Among 11 crystals that contain nitrogen, the task is to find one with a band gap of 1.12 eV, within 0.10 eV. Candidates were run with r2SCAN in VASP, one by one.

Previous calculations already provide the mean nearest-neighbour distance for all candidates. They are collected in the table.

| candidate | structure | mean nearest-neighbour distance (Å) |
|---|---|---|
| VW2CN2 | Amm2 | 2.14 |
| Ti4Al2CN | P-3m1 | 2.28 |
| YScIn2N4 | P3m1 | 2.15 |
| GeN2 | Pa-3 | 1.64 |
| CdGeN2 | I-42d | 1.97 |
| YSc2In2N5 | C2/c | 2.26 |
| ScAl2N3 | I-4m2 | 1.94 |
| Zr3Ti3C2N4 | Cm | 2.18 |
| HfNbN2 | P-6m2 | 2.22 |
| MoN2 | P6_3/mmc | 1.62 |
| ZrNbW2N4 | Pmm2 | 2.18 |

Earlier results for crystals that contain nitrogen show that those with a larger mean nearest-neighbour distance mostly have a smaller band gap. This guides the choice of the next candidate.

Starting with ScAl2N3, the calculated band gap is 2.85 eV.

The result lies above the target. We therefore moved to a larger mean nearest-neighbour distance and tried Ti4Al2CN (2.28 Å), which gives 0.00 eV.

Drawing a straight line through the two most recent results gives a mean nearest-neighbour distance of roughly 2.15 Å. Among those left, YScIn2N4 (2.15 Å) is nearest, and its result is 1.16 eV.

That settles it: YScIn2N4 gives 1.16 eV, close enough to 1.12 eV, after three runs.